Reaching a wanted lattice parameter c in Al2Ni2CuPt (P-4m2): a scan of the pressure

The question here is which pressure brings the lattice parameter c of Al2Ni2CuPt (P-4m2) to 5.280 Å within 0.001 Å. It is answered with PBEsol calculations in VASP. At settings other than 0, 5, 10 and 20 GPa, no runs could be done.

The search begins at 0 GPa, and the result there is 5.278 Å.
With the first run at the limit of the range and its value too low, only the settings on the far side were left to try. 10 GPa came next and gave 5.283 Å.
A linear estimate from the last two runs puts the target at about 4.0 GPa, so the next run is at 5 GPa, the nearest setting available. It gives 5.280 Å.
The result lies close enough to 5.280 Å to count as a match, and the search stopped here.

For reference, the runs above are listed in the table below in the order they were performed.

```json
[
  {"pressure (GPa)": 0, "c (Å)": 5.278},
  {"pressure (GPa)": 10, "c (Å)": 5.283},
  {"pressure (GPa)": 5, "c (Å)": 5.280}
]
```